# Choosing the biaxial strain in the (100) plane that gives LuYSi2O7 (C2/m) a target minimum direct gap

Let us find the biaxial strain in the (100) plane at which LuYSi2O7 (C2/m) reaches a minimum direct gap of 4.785 eV, to within 0.006 eV. We try settings one at a time, calculating each with VASP 6.6.1 at the PBEsol level. Keep in mind that results can be obtained for -1.5, -1, -0.5 and 0 % only, so those are the settings we can check.

As a starting point we take −0.5 %, which gives 4.746 eV.
The result falls short, and we do not yet know which way to move. Trying 0 % gives 4.700 eV.
The last two runs define a straight line that meets the target at around −0.92 %. At −1 %, the closest setting, we get 4.789 eV.
That is within the tolerance of the target, so no further runs are needed.